### The maximum zone-centre phonon frequency without LO shift of crystals of the Cu3Au type and the search for a target value

Among 14 crystals of the Cu3Au type, we look for one whose maximum zone-centre phonon frequency without LO shift comes to 291.4 cm⁻¹, with a tolerance of 5.0 cm⁻¹. We compute the maximum zone-centre phonon frequency without LO shift candidate by candidate, using PET-OMat-S in UPET 0.3.1. For every candidate, the mean atomic mass is already known. The table shows these values.

| candidate | mean atomic mass (u) |
|---|---|
| Fe3Ge | 60 |
| FeCu3 | 62 |
| HfIr3 | 189 |
| TaPt3 | 192 |
| CoAg3 | 96 |
| FeAg3 | 95 |
| AlPd3 | 87 |
| FeAu3 | 162 |
| CoCu3 | 62 |
| Rh3Ge | 95 |
| Ga3Rh | 78 |
| AgPt3 | 173 |
| Ti3In | 65 |
| TiCo3 | 56 |

Among crystals of the Cu3Au type, a higher mean atomic mass mostly goes with a lower maximum zone-centre phonon frequency without LO shift, according to earlier results. This guides which candidate I pick next.

1. For the first candidate, FeAu3, we obtain 146.5 cm⁻¹.
2. To raise the result, we look for a crystal with a lower mean atomic mass. TiCo3, at 56 u, gives 288.9 cm⁻¹.

The search stops here, after two runs, because this crystal meets the target closely enough.